Using LDA in VASP, we look for the biaxial strain in the (001) plane at which Al2Ga3InN6 (Cm) has a band gap of 1.853 eV, give or take 0.010 eV. The workflow can run calculations only at -3, -1.5, 0, +1.5 and +3 %.

The search begins with a run at 0 %, which gives 2.024 eV. Since the result is too high and a single point says nothing about the direction, we add a run at −1.5 %, which gives 2.064 eV.

That moved us away from the target. We turn around and try +1.5 %, which gives 1.969 eV. The last step went the right way but not far enough, so the next run is at +3 %, further on. It gives 1.851 eV. That is close enough to 1.853 eV to fall within the tolerance, and the search stops after four runs.